### Finding a crystal with a given electron affinity among films with (100) faces that contain oxygen

The aim of this search is to find which of 10 films with (100) faces that contain oxygen has an electron affinity of 3.914 eV, within 0.200 eV. The electron affinity is calculated with revTPSS in VASP for one candidate at a time. The crystal structures were not relaxed with the method used for the properties but, in a preceding step, with PBEsol.

The band gap of each candidate, known from earlier calculations, is listed in the table below.

| candidate | crystal structure | film | band gap (eV) |
|---|---|---|---|
| MgTa2O6(100) | P4_2/mnm | 9.5 Å | 3.452 |
| HfO2(100) | Pca2_1 | 10.4 Å | 4.376 |
| TaAlO4(100) | C2/m | 11.6 Å | 4.059 |
| Ba2Mn2Se2OF2(100) | I4/mmm | 4.2 Å | 0.813 |
| Hf3Sn2O10(100) | – | 9 Å, Sn at the surface | 0.626 |
| SiO2(100) | P2_1 | 4.4 Å | 5.833 |
| Mg2SnO4(100) | Pbam | 7.8 Å | 1.952 |
| TiSiO4(100) | Cmmm | 15.6 Å | 1.072 |
| LaCuSeO(100) | P4/nmm | 8.0 Å | 1.481 |
| GeSnO4(100) | Cmmm | 12.9 Å | 0.965 |

For films with (100) faces that contain oxygen, it is known from earlier results that the band gap and the electron affinity mostly move in opposite directions: those with a larger band gap tend to have a smaller electron affinity. This served as a guide in choosing. For HfO2(100), the first candidate, the electron affinity is 2.780 eV. This is too low, so a crystal with a smaller band gap is tried next: MgTa2O6(100), whose band gap is 3.452 eV. It gives 4.623 eV. The last two results define a straight line that reaches the target at a band gap of about 3.807 eV. Of the candidates not yet calculated, TaAlO4(100) (4.059 eV) is closest, and its result is 3.592 eV. At this point the search comes to an end without a match. Taken together, the results so far and the rule that guided the search place the wanted crystal at a band gap between 3.452 eV and 4.059 eV, yet none of the candidates not yet tried falls in that interval. The closest result was that of TaAlO4(100), at 3.592 eV.